Setting the density of states near the Fermi level of VSnH (P-6m2) by adjustment of share of Sn replaced by Ge

For VSnH (P-6m2), the share of Sn replaced by Ge is varied until the calculated density of states near the Fermi level equals 0.80 states/eV per atom within 0.02 states/eV per atom. All runs use PBEsol in Quantum ESPRESSO 7.5. Only the following settings can be evaluated: 0, 25, 50, 75 and 100 %.

A first calculation at 100 % yields 0.42 states/eV per atom. With the first run at the limit of the range giving too low a value, the remaining settings all lie on one side of it. Of these, 75 % is taken next. The result is 0.49 states/eV per atom. The change was in the correct direction but insufficient, so the search continues further to 50 %, where the value is 0.57 states/eV per atom.

Moving in the same direction, a run is made at 25 %, since the previous step fell short. It gives 0.69 states/eV per atom. Using a linear estimate from the last two runs, the target lies at about 2 %. The nearest available setting, 0 %, gives 0.80 states/eV per atom. The result is close enough to the target, and the search stops after five runs.